**Crystals of space group Cmmm: screening by mean nearest-neighbour distance**

Target: a mean nearest-neighbour distance of 2.586 Å ± 0.030 Å, sought among 12 crystals of space group Cmmm. Each candidate is a separate PBE calculation in VASP 6.6.1. The mean atomic mass of each candidate is already known and is listed below.

| candidate | mean atomic mass (u) |
|---|---|
| NbAlO4 | 30.6 |
| Hg4Te3S | 152.2 |
| NbRe | 139.6 |
| TaNb2VS8 | 56.2 |
| CrW | 117.9 |
| Co3NiSi8 | 38.3 |
| RhIrO4 | 59.9 |
| CoNiF4 | 32.3 |
| TaRe | 183.6 |
| CoPtRuSi6 | 58.2 |
| TaWO4 | 71.5 |
| MgZnGe2O4 | 37.4 |

For crystals of space group Cmmm, earlier results link a higher mean atomic mass to a larger mean nearest-neighbour distance in most cases, so candidates were chosen with this in mind. TaRe is calculated first and gives 2.743 Å. To bring the value down, a candidate with a lower mean atomic mass is needed. Hg4Te3S, whose mean atomic mass is 152.2 u, gives 2.883 Å. Hg4Te3S did not follow the expected tendency and moved away from the target, so mean atomic mass is only a partial guide. Further candidates follow. As the result exceeds the target, the next candidate has a lower mean atomic mass. CrW (117.9 u) yields 2.605 Å. The search ends with this crystal, whose result is within the tolerance.